The pressure needed for a given band gap of TiO2 (I4_1/amd)

Calculations with PBE in VASP are used to find at which pressure the band gap of TiO2 (I4_1/amd) equals 2.04 eV, within 0.01 eV. Calculations are available only at 0, 4, 8 and 12 GPa.

The first run, at 12 GPa, gives 2.00 eV. The search began at the end of the range of settings, where the result came out too low. This leaves settings on one side only. With 8 GPa the calculation gives 2.04 eV. Since the value is now within the tolerance, no further runs are needed. The search took two runs in all.